Search among crystals that contain potassium for a target density

The target was a density of 9.875 g/cm³, within 0.100 g/cm³, among 11 crystals that contain potassium. Calculations used PBEsol in VASP, one candidate at a time.

The table below gives the known mean atomic mass of every candidate.

| candidate | mean atomic mass (u) |
|---|---|
| K3P (P6_3/mmc) | 37.1 |
| K2Hg7 (P-3m1) | 164.7 |
| Rb2K2Br2O (I4/mmm) | 60.7 |
| KLiMn2O4 (Pmm2) | 27.5 |
| KLiTa2S6 (R3) | 60.0 |
| KTiPCl (R3m) | 38.3 |
| KYZr2O6 (Amm2) | 40.6 |
| KCr2TlF6 (Fm-3m) | 46.1 |
| K4AgAuP2 (C2/m) | 65.4 |
| K2Al2Sb2O7 (P-3m1) | 37.5 |
| K4TiCO6 (C2) | 26.0 |

The search drew on earlier results for crystals that contain potassium, in which a higher mean atomic mass mostly coincided with a higher density. The search began with KLiTa2S6, which gave 4.837 g/cm³. Since the value fell short of the target, K4AgAuP2 was chosen for its higher mean atomic mass of 65.4 u. Its result was 3.989 g/cm³. With K4AgAuP2 the result moved away from the target, contrary to the rule of thumb. More than the mean atomic mass was involved, so the search went on. Since the value fell short of the target, K2Hg7 was chosen for its higher mean atomic mass of 164.7 u. Its result was 9.816 g/cm³. It matched 9.875 g/cm³ within the tolerance, which identified it as the crystal looked for. The search took three runs.